## Identifying a crystal with the required formation energy among crystals of space group C2/m

Among 12 crystals of space group C2/m, which one has a formation energy of −1.8622 eV/atom, to within 0.0800 eV/atom? Candidates are calculated one after the other with PBEsol in SIESTA. For all candidates, the mean atomic mass is available in advance. The values are as follows.

```
candidate   mean atomic mass (u)
Na4NiPdAs4                 55.68
HfGe3O8                    43.70
Ni2Cu3                     61.60
In5Ag2                    112.83
Ni3Bi4                    144.57
Sc4AlInN6                  33.81
Si5C                       25.41
BaZrAl8                    44.44
Ti3Sn2Sb2                  89.22
ScAlN2                     24.99
Cr3SnO8                    33.56
AlPb                      117.09
```

Among crystals of space group C2/m, a higher mean atomic mass has mostly been found together with a higher formation energy in earlier results, and the search is directed accordingly.

The first candidate is In5Ag2, whose formation energy comes out as 0.0443 eV/atom. Since the result exceeds the target, the next candidate should have a lower mean atomic mass. Cr3SnO8, at 33.56 u, is selected and yields −1.8787 eV/atom. This crystal meets the criterion, and no further candidates need to be examined.